Picking one of the crystals that contain magnesium by its elastic constant C33

We search 13 crystals that contain magnesium for an elastic constant C33 of 165.48 GPa, allowing 2.00 GPa either way. One candidate at a time, the elastic constant C33 is calculated with PET-MAD-S 1.6 in UPET. For each candidate, the volume per atom is already known from earlier calculations. The values are collected in the following table.

| candidate | structure | volume per atom (Å³) |
|---|---|---|
| MgZn2CdS4 | P-42m | 21.7 |
| MgCd4S5 | I-4 | 24.8 |
| Mg2Zn3BeTe6 | P3m1 | 29.2 |
| BaMg2Pb | P4/mmm | 32.0 |
| LiLa2MgAg4 | P4/mmm | 23.5 |
| BaYMg4 | P-6m2 | 30.0 |
| K2MgF4 | I4/mmm | 14.7 |
| MgCdPb2O6 | R3 | 13.1 |
| RbMgInP2 | P-4m2 | 30.7 |
| Mg2ZnHgTe4 | R3m | 32.8 |
| Mg3Pb5SeS7 | R3m | 23.5 |
| NaMgBi | P4/nmm | 28.9 |
| BaSrMg4P4 | P-3m1 | 24.2 |

For crystals that contain magnesium, earlier results point to an opposite trend: a larger volume per atom mostly means a lower elastic constant C33. That trend guides our choice.

1. The search opens with LiLa2MgAg4, whose calculated elastic constant C33 is 55.66 GPa.
2. That is too low, so next we take a crystal with a smaller volume per atom: K2MgF4, whose volume per atom is 14.7 Å³. It gives 99.25 GPa.
3. Too low. The next candidate should have a smaller volume per atom, so we pick MgCdPb2O6, with 13.1 Å³, and get 166.88 GPa.

This is the crystal that meets the target, found after three runs.